Target: a band gap of 1.00 eV for Ge2SeS (P2_1/m), within 0.01 eV. Setting: number of layers. Method: LDA in FLEUR. The structures used here had been relaxed beforehand with a different method, rev-vdW-DF2. Runs can be done only at 1, 2, 3 and 4 layers, and at no other settings.

Run one is at 2 layers and comes out at 1.05 eV.

The value is too high so far. One run is not enough to tell which direction helps, so we try 1 layer next, which gives 1.22 eV.

That step went the wrong way. At 3 layers, on the other side, the result is 1.04 eV.

That moved in the right direction, though not far enough. Going on to 4 layers gives 1.00 eV.

This result is within tolerance, and the search is done.